### Search over share of Al replaced by Sc for a target volume per atom of Al3B5N8 (Cm)

Wanted is the share of Al replaced by Sc at which the volume per atom of Al3B5N8 (Cm) comes to 7.7 Å³, give or take 0.1 Å³. The answer comes from calculations with PET-OMat-S in UPET 0.3.1. Results can be obtained at 0, 33.3, 66.7 and 100 % only.

The first run, at 66.7 %, gives 9.0 Å³. The result is too high, and one run cannot show the direction. So the next run is at 33.3 %, which gives 8.0 Å³. The last step went the right way, but not far enough. The next run goes further, to 0 %. It gives 7.7 Å³. This lies within the tolerance. The search ends after three runs.